Finding the biaxial strain in the (0001) plane at which Sr3HfTi2O9 (P-3m1) reaches a given mean nearest-neighbour distance

Aim: find the biaxial strain in the (0001) plane at which Sr3HfTi2O9 (P-3m1) has a mean nearest-neighbour distance of 2.147 Å (tolerance 0.003 Å). Method: MACE-MPA-0, run in MACE. Calculations are limited to the settings -3, -1.5, 0, +1.5 and +3 %.

First run at 0 %: 2.137 Å. The result is too low, and stretching a crystal usually moves its atoms apart. Moved to +1.5 % accordingly, which gives 2.149 Å. This is close enough to 2.147 Å, so the search ends here, after two runs. For exactly 2.147 Å, interpolation between the runs gives a setting of about +1.25 %.